Goal: find, among 11 crystals of space group I-4, a crystal whose density is within 0.10 g/cm³ of 5.03 g/cm³. The density of each candidate is calculated separately with PBEsol in SIESTA. Already available is the mean atomic mass of every candidate, as shown below.

| candidate | mean atomic mass (u) |
|---|---|
| LiPbBO4 | 41.3 |
| LiGeBO4 | 22.1 |
| LiSiBO4 | 15.7 |
| AlTlHgTe4 | 134.6 |
| Ca2TiGeAs4 | 62.5 |
| MgHgPb2As4 | 117.4 |
| Zr2SiGeO8 | 34.3 |
| CaMgTe2Se8 | 79.3 |
| ZnGaInTe4 | 108.6 |
| LiSnBO4 | 28.6 |
| GaInCdSe4 | 87.5 |

The search draws on a trend seen earlier for crystals of space group I-4: a higher mean atomic mass mostly comes with a higher density.

First, LiSnBO4 is calculated. Its density is 4.23 g/cm³.

Since the value is below the target, the next candidate has a higher mean atomic mass: Ca2TiGeAs4 at 62.5 u, giving 4.22 g/cm³.

The result for Ca2TiGeAs4 moved away from the target, against the rule of thumb, so the mean atomic mass is not all that counts. The search continues. To bring the value up, GaInCdSe4 is chosen for its higher mean atomic mass of 87.5 u. It yields 5.38 g/cm³.

Joining the last two results by a straight line gives a mean atomic mass of roughly 80.0 u. Among those left, CaMgTe2Se8 is nearest at 79.3 u. It yields 5.04 g/cm³.

This crystal meets the target of 5.03 g/cm³, and the search stops here.